Problem: which of 11 crystals that contain tantalum has a density of 10.4 g/cm³, within 0.4 g/cm³? The density is calculated with PBEsol in VASP, one candidate at a time. Known in advance for every candidate: the mean atomic mass.

| candidate | mean atomic mass (u) |
|---|---|
| Ta2SbAsO8 (P1) | 57 |
| TaSi2Ge3 (P3m1) | 76 |
| Ta2Al9W (Fmmm) | 66 |
| TaNbN2 (P-6m2) | 75 |
| ZrTaC2 (C2/m) | 74 |
| Ta6ZnNi (Pm-3) | 151 |
| Ta4Fe4Bi3Sb (P-43m) | 141 |
| TaWN (P3m1) | 126 |
| TaAl (P4/mmm) | 104 |
| TaHg2 (Cmmm) | 194 |
| Ta2MoO8 (Cmm2) | 53 |

Among crystals that contain tantalum, a higher mean atomic mass has mostly gone with a higher density in earlier results. The search uses this as a guide.

1. The search begins with Ta6ZnNi, which gives 15.4 g/cm³.
2. Too high. Next is a crystal with a lower mean atomic mass, namely TaSi2Ge3 (76 u), which gives 5.6 g/cm³.
3. Linear estimate: mean atomic mass about 113 u. Nearest remaining candidate: TaAl, 104 u. Result: 10.5 g/cm³.

This crystal meets the target 10.4 g/cm³ within the tolerance, so it is the one sought. The search ends after three runs.